Screening crystals that contain sulfur by effective hole mass

The effective hole mass should be 0.201 mₑ, within 0.020 mₑ. Candidates: 11 crystals that contain sulfur, calculated in turn with PBEsol in SIESTA 5.4.2.

Each candidate's band gap is already known from earlier calculations, as listed below.

| candidate | band gap (eV) |
|---|---|
| Ga2HgS4 (Aem2) | 1.16 |
| KLi4Ag3S4 (P-43m) | 1.05 |
| ZnCd3Se2S2 (R3m) | 0.71 |
| ZnCd3SeS3 (R3m) | 1.19 |
| LiGaS2 (I-42d) | 2.96 |
| Zn8Te3Se3S2 (Pm) | 0.79 |
| Cd4TeSe2S (Pm) | 0.50 |
| Zn4TeSeS2 (R3m) | 0.31 |
| LiAlS2 (I-42d) | 3.32 |
| Mg2SnS3 (P-3m1) | 0.99 |
| Rb2TaAgS4 (Fddd) | 2.52 |

In earlier results for crystals that contain sulfur, band gap and effective hole mass mostly rise together: a larger band gap goes with a larger effective hole mass. The next candidate is chosen on that basis.

1. Run 1, Zn8Te3Se3S2: 0.290 mₑ.
2. The result is too high. Moving to a smaller band gap, ZnCd3Se2S2 at 0.71 eV gives 0.248 mₑ.
3. Too high, so a crystal with a smaller band gap is next: Cd4TeSe2S (band gap 0.50 eV). It gives 0.198 mₑ.

The result is close enough to 0.201 mₑ, and the search ends with this crystal.